Calculations with PBEsol in GPAW 26.7.0 are used to find a biaxial strain in the (001) plane for Ti2Ag (I4/mmm). At that setting, the Drude plasma energy should equal 4.08 eV within 0.03 eV. The choice of setting is limited. A run can be made at -1.5, 0, +1.5 and +3 % only.

The first setting is 0 %. It gives 3.99 eV. The value is too low, but one run gives no direction. A further run at +3 % is needed. It yields 3.71 eV. A straight line through the two latest results suggests about −1.0 %. Since −1.5 % is the nearest setting, we run there. It gives 4.14 eV. The target of 4.08 eV falls between the results of −1.5 % and 0 %, which are adjacent settings. Both miss the tolerance. We therefore report −1.5 % as the closest, with 4.14 eV. A linear estimate gives about −0.9 % for the target.

For reference, the runs are listed below in the order in which they were made.

```
strain (%)  Drude plasma energy (eV)
0                               3.99
3                               3.71
−1.5                            4.14
```